## Biaxial strain in the (100) plane required for a target volume per atom in W3MoSe5S3 (Cm)

For W3MoSe5S3 (Cm), the biaxial strain in the (100) plane is sought at which the volume per atom equals 18.260 Å³ to within 0.040 Å³. The runs are done with PET-OMAD-S+D3(BJ) in UPET. Runs are available only at -1.6, -0.8, 0, +0.8 and +1.6 %.

A first calculation at 0 % yields 17.931 Å³. So far the value was too low. The next setting, +0.8 %, lies on the side indicated by the fact that stretching a crystal usually gives it more volume. Its result was 18.144 Å³. A straight line through the last two runs reaches the target at about +1.24 %. The nearest available setting, +1.6 %, gives 18.360 Å³. Settings +0.8 % and +1.6 % are neighbours, and the target of 18.260 Å³ lies between their results. Neither result falls within the tolerance. The closest is +1.6 %, with 18.360 Å³. A linear interpolation between the two reaches the target at about +1.23 %.

Below, each run appears in the order in which it was made.

| strain (%) | volume per atom (Å³) |
|---|---|
| 0 | 17.931 |
| 0.8 | 18.144 |
| 1.6 | 18.360 |